This record asks which of 16 crystals that contain aluminium has a shear modulus of 38.8 GPa, to within 6.0 GPa. The shear modulus is calculated for one candidate at a time with r2SCAN+D3(BJ) in the unnamed plane-wave code. Earlier calculations give the following values of mean nearest-neighbour distance for the candidates:

```
candidate	mean nearest-neighbour distance (Å)
YSc2AlN4 (I4/mmm)	2.14
Al3In3SbAs3P2 (P31m)	2.49
Al3Ga2InAs6 (P31m)	2.46
Al2AsP (R3m)	2.39
GaAlN2 (R-3m)	2.04
ScAlGa4N6 (Cm)	1.93
Al4TeSeS2 (P3m1)	2.43
Al3AsP2 (P3m1)	2.37
Al4AsP3 (Cm)	2.37
Sc4AlGaN6 (C2/m)	2.13
AlInSbAs (P3m1)	2.55
Sc2AlN3 (Immm)	2.12
Al2TeSe (R3m)	2.55
Al3Ga2InP6 (P31m)	2.37
Al2Ga3InN6 (C2/m)	2.04
Al4Se3S (P3m1)	2.41
```

For crystals that contain aluminium, earlier results link a larger mean nearest-neighbour distance to a lower shear modulus in most cases, so candidates were chosen with this in mind. First candidate: Al2TeSe, 17.0 GPa. With the result too low, the next choice is Al3In3SbAs3P2, which has a smaller mean nearest-neighbour distance (2.49 Å). The calculation gives 35.1 GPa. The result lies within the tolerance, which makes this the crystal being looked for.